This search runs through 10 elemental crystals, one PW91 calculation in VASP 6.6.1 at a time, until a Debye temperature of 371.88 K, within 20.00 K, turns up.

Each candidate's mean nearest-neighbour distance comes from earlier calculations and appears in the table below.

| candidate | mean nearest-neighbour distance (Å) |
|---|---|
| Ge (diamond) | 2.5027 |
| Rh (fcc) | 2.7128 |
| Ta (bcc) | 2.8762 |
| Au (fcc) | 2.9453 |
| Si (P6_3/mmc) | 2.3631 |
| Si (diamond) | 2.3680 |
| Ge (P4_32_12) | 2.5288 |
| W (bcc) | 2.7633 |
| Si (I4/mmm) | 2.3551 |
| Pt (fcc) | 2.8146 |

In earlier results for elemental crystals, candidates whose mean nearest-neighbour distance is larger mostly have a Debye temperature that is lower. This guides which one the search tries. We begin with Si (P6_3/mmc), which gives 628.50 K. Too high. We turn to Rh, whose mean nearest-neighbour distance is larger at 2.7128 Å, and obtain 480.36 K. To bring the value down, we try Ta, with a mean nearest-neighbour distance of 2.8762 Å, which is larger. It returns 246.24 K. A linear estimate from the last two results points to a mean nearest-neighbour distance near 2.7885 Å. The closest candidate left is W, at 2.7633 Å, which yields 362.10 K. This is the crystal the search is after, found after four runs.